Finding the biaxial strain in the (001) plane that gives GeC3O8 (C2) a desired band gap

This section seeks the biaxial strain in the (001) plane at which GeC3O8 (C2) attains a band gap of 7.016 eV, to within 0.004 eV, using GLLB-SC as implemented in GPAW 26.7.0. Before these calculations were carried out, the crystal structures had been relaxed with a different method, r2SCAN. Calculations are available only at 0, +1.5, +3 and +4.5 %, so the answer can be given only in terms of these settings.

A first calculation at +1.5 % gives a value of 7.097 eV.

Since the result is too high and the direction of change is not yet known, a second run is carried out at +3 %, which yields 7.078 eV.

The direction was right but the step was too small, so the search moves on to +4.5 %, where the result is 7.016 eV.

This falls within the tolerance around the target of 7.016 eV, so the search closes after three runs.